### Which strain along [001] under uniaxial stress gives MgO (rock salt) the band gap we want?

The task is to find the strain along [001] under uniaxial stress at which MgO (rock salt) has a band gap of 4.57 eV, within 0.01 eV, using PBE+rVV10L calculations in VASP. Here the choice is restricted: a run can be set up at -1, 0, +1 and +2 %, but nowhere else.

Starting at 0 %, the calculation gives 4.53 eV. Too low, then. To learn which way the value moves, a second calculation at -1 % follows, and it yields 4.57 eV. That meets the target within the tolerance, so no further runs are needed.